# Which of the crystals of two elements has the volume per atom I was after

The question is which of 13 crystals of two elements has a volume per atom of 10.5 Å³, within 0.8 Å³. I calculated the volume per atom one candidate at a time with revPBE in VASP 6.6.1. The table below gives the known mean atomic mass of each candidate.

```
candidate    structure  mean atomic mass (u)
PdTe2        CdI2 type                120.54
CuO           P4_2/mmc                 39.77
BN            wurtzite                 12.41
BaS          rock salt                 84.70
Ag2O             Pn-3m                 77.25
LiCl         rock salt                 21.20
EuS          rock salt                 92.01
TaV               Cmmm                115.95
ScF3         ReO3 type                 25.49
CaCl2           rutile                 36.99
SiO2          P4_32_12                 20.03
CdSe       zinc blende                 95.69
YPt          rock salt                141.99
```

In earlier results for crystals of two elements, the ones with a higher mean atomic mass mostly had a larger volume per atom, which is what I used here.

1. For BN, my first candidate, the volume per atom is 6.0 Å³.
2. That is too low. The next candidate has a higher mean atomic mass. It is CaCl2, at 36.99 u, and it gives 30.6 Å³.
3. The straight line through the last two points hits the target around a mean atomic mass of 16.91 u. SiO2 is closest among the rest, with 20.03 u, and gives 15.8 Å³.

Going through my results again, the search rule says the crystal I want should have a mean atomic mass somewhere from 12.41 u to 20.03 u. I checked the candidates I haven't run yet, and none of them lands there. The closest value I have is 6.0 Å³, for BN, so I'll leave the search at that.